### The shear modulus of crystals that contain arsenic: a search for a target value

We have 13 crystals that contain arsenic. We want one with a shear modulus of 123 GPa, give or take 4 GPa. Each candidate is calculated in turn, using rev-vdW-DF2 in CP2K.

Before we start, here is the volume per atom of each candidate, taken from earlier calculations.

```
candidate	structure	volume per atom (Å³)
GaAs	zinc blende	23.815
RuAsP	Pmn2_1	16.032
As2SeS2	Cm	22.321
NbAs	I4_1md	17.896
CaHfAs2	R-3m	22.801
Al3AsP2	I-4m2	21.574
Al3SbAs2	Imm2	25.597
BAs	zinc blende	13.911
RuSbAs	Pmn2_1	19.813
AlGaSbAs	R3m	27.029
PtAs2	Pa-3	18.623
YAs	rock salt	24.545
SrCaAsCl	Pmmm	28.683
```

We can use a trend seen in crystals that contain arsenic. Those with a larger volume per atom mostly have a lower shear modulus.

We start with NbAs. The result is 87 GPa. With the result below the target, the search moved to BAs, whose volume per atom is smaller at 13.911 Å³, and obtained 124 GPa. That is our crystal. In total we made two runs.